The question is which of 11 crystals that contain nickel has a transverse speed of sound of 3.08 km/s, within 0.05 km/s. The transverse speed of sound is calculated with SevenNet-l3i5 in SevenNet 0.13.0, one candidate at a time.

The table below gives the known mean atomic mass of every candidate.

```
candidate	mean atomic mass (u)
Al3CoNiRu (P-3m1)	49.9
Fe2CoNi (Pmmm)	57.3
MnNiTe2 (R-3m)	92.2
Fe3CoNi8 (Pmmm)	58.0
FeCoNi2 (R-3m)	58.0
Fe2CoNi (P2/m)	57.3
Ni3Sn (Cu3Au type)	73.7
Y2NiPtSb2 (P-4m2)	112.5
HfNiO3 (R3c)	57.0
FeNiPt2 (Pmmm)	126.2
Ti4Ni4Si3Ge (Pm)	48.6
```

The choice was guided by earlier results for crystals that contain nickel, in which a higher mean atomic mass usually accompanied a lower transverse speed of sound.

For MnNiTe2, the first crystal calculated, the transverse speed of sound is 1.92 km/s. This is too low, so a crystal with a lower mean atomic mass is taken next: Ti4Ni4Si3Ge, with a mean atomic mass of 48.6 u. It gives 3.27 km/s. The straight line connecting the two most recent results reaches the target at a mean atomic mass of about 54.7 u, so HfNiO3, with 57.0 u, is calculated next. It gives 2.93 km/s. A straight line through the last two results puts the target at a mean atomic mass of about 53.3 u. Of the remaining candidates, Al3CoNiRu comes closest with 49.9 u, and it gives 3.06 km/s. This crystal is therefore the one that was sought, and the search ended there.